The task is to find the biaxial strain in the (001) plane at which Y2ScInN4 (I-4m2) has a density of 6.005 g/cm³, within 0.020 g/cm³. I use PBE calculations in the unnamed plane-wave code for it. I can run the calculations at 0, +1.5, +3 and +4.5 % and at no other settings.

The first result, at +3 %, is 5.785 g/cm³. The value so far is too low. Since stretching a crystal usually lowers its density, I move to +1.5 %, which gives 5.898 g/cm³. From the last two runs, a linear estimate gives about +0.1 %. The nearest available setting is 0 %, and there I get 6.012 g/cm³. It falls within the tolerance, which ends the search after three runs.